## Tuning the density of states near the Fermi level of FeCo (C2/m) by share of Co replaced by Ni

The question addressed is which share of Co replaced by Ni gives FeCo (C2/m) a density of states near the Fermi level of 0.781 states/eV per atom to within 0.007 states/eV per atom. The answer comes from a series of PBE calculations in the unnamed plane-wave code. No runs can be made between the listed settings, which are 0, 8.33, 12.5 and 25 %.

The first run, at 12.5 %, gives 0.848 states/eV per atom. As the result is too high and the direction of change is not yet known, the workflow tries 8.33 % next and obtains 0.833 states/eV per atom. The direction of the last step was right but its size was too small, so 0 % is tried next and gives 0.785 states/eV per atom. Since the result falls inside the tolerance, the search is complete after three runs.